We searched among 12 crystals of space group P6_3/mmc for one with an effective hole mass of 1.5 mₑ, within 0.1 mₑ, calculating the effective hole mass of one candidate at a time with PBE in FLEUR. The calculations started from structures that had been relaxed with PBEsol.

The table below lists the minimum direct gap of each candidate, taken from earlier calculations.

| candidate | minimum direct gap (eV) |
|---|---|
| Li3Sb | 1.89 |
| LaLuO3 | 3.32 |
| Na3P | 0.49 |
| AlInO3 | 2.70 |
| Zr2SN2 | 1.64 |
| CsInO2 | 2.21 |
| Li3N | 2.20 |
| SrIn2P2 | 0.39 |
| Hf2SN2 | 1.97 |
| AlInS3 | 1.25 |
| Li3P | 2.11 |
| YAlO3 | 4.05 |

The choice was guided by earlier results for crystals of space group P6_3/mmc: among them, a larger minimum direct gap mostly came with a larger effective hole mass.

The first candidate was LaLuO3, whose effective hole mass came out as 2.6 mₑ. Being too high, the result led to the choice of Zr2SN2, a crystal with a smaller minimum direct gap of 1.64 eV, which yielded 0.5 mₑ. Drawing a straight line through the last two results, we estimated that the target lay at a minimum direct gap of about 2.44 eV. The closest remaining candidate was CsInO2 (2.21 eV), which gave 0.9 mₑ. Treating the last two results as lying on a straight line suggested a minimum direct gap of about 3.06 eV, so AlInO3, with 2.70 eV, was calculated next, yielding 1.5 mₑ. This crystal met the target within the tolerance, and the search ended after four runs.